Among 11 crystals that contain silicon, one is sought with a minimum direct gap of 4.602 eV, within 0.200 eV. Since each minimum direct gap must be calculated with LDA in Quantum ESPRESSO, the candidates are taken one by one. Structural relaxation was carried out beforehand, with PBE. The following table gives the known mean atomic mass of every candidate.

| candidate | structure | mean atomic mass (u) |
|---|---|---|
| SiC | R-3m | 20 |
| SiCO4 | C222_1 | 17 |
| MgSiO3 | R3c | 20 |
| Si2GePbN4O2 | P1 | 42 |
| ZrHf2SiO8 | P-4m2 | 50 |
| RbAlSiO4 | P6_3 | 29 |
| Hf2PdPtSiGe | Pmm2 | 127 |
| Zr2HfSiO8 | P-4m2 | 43 |
| YScSi2O7 | C2 | 27 |
| Ti2PdPtSiGe | Pmm2 | 83 |
| ZrSiO4 | I-4m2 | 31 |

Since earlier results for crystals that contain silicon show that a higher mean atomic mass mostly comes with a smaller minimum direct gap, the candidates are chosen with this in mind.

1. For SiCO4, taken first, the result is 6.100 eV.
2. Too high. We move to a higher mean atomic mass and take Zr2HfSiO8, whose mean atomic mass is 43 u. The result is 1.603 eV.
3. From the last two results, a linear estimate places the target near a mean atomic mass of 26 u. YScSi2O7, with 27 u, is the nearest candidate left and gives 4.688 eV.

With this value the target of 4.602 eV is met within the tolerance, and this crystal is taken as the one sought.